For Cd2SeS (R3m), we looked for the share of S replaced by Te at which the lattice parameter c was 21.04 Å, give or take 0.06 Å. We ran PET-OMat-S in UPET at one setting after another. We restricted ourselves to 0, 25, 50, 75 and 100 %, because no calculations could be carried out at any other setting.

Our first run was at 100 %. It gave 22.23 Å. We had started at one end of the range, and the result there was already too high. Because no setting lay further out on that side, the search could only continue in the other direction. The next run used 50 % and returned 21.62 Å.

From the last two points, a straight line gave about 2 % for the target. The nearest available setting was 0 %. It gave 21.05 Å. This was within the tolerance, so the search stopped here.